The mean nearest-neighbour distance of ZnSe (wurtzite) is to be brought to 2.4818 Å (tolerance 0.0009 Å) by varying the biaxial strain in the (0001) plane. Each run uses vdW-DF-cx in SIESTA. The calculations can be done at 0, +1, +2 and +3 % and at no other settings.

Starting at 0 %, the result is 2.4722 Å. With the value too low, +2 % is taken next, since stretching a crystal usually moves its atoms apart. Obtained: 2.4851 Å. Bracket 0 % to +2 %. Intermediate run at +1 %: 2.4815 Å. That meets the target 2.4818 Å within tolerance. Search stopped after three runs.